For MgZnCd2Te4 (Cm), we look for the thickness of a film with (010) faces that brings the band gap to 1.72 eV, to within 0.04 eV, using PBE calculations in SIESTA. The available settings are limited to 4.6, 6.9, 9.2 and 11.5 Å.

Run one is at 4.6 Å and comes out at 2.48 eV. Run one used an extreme setting, and its value was too high. That leaves settings on one side only, and 9.2 Å comes next, giving 1.87 eV. That moved in the right direction, though not far enough. Going on to 11.5 Å gives 1.73 eV. This is close enough to 1.72 eV, and the search ends.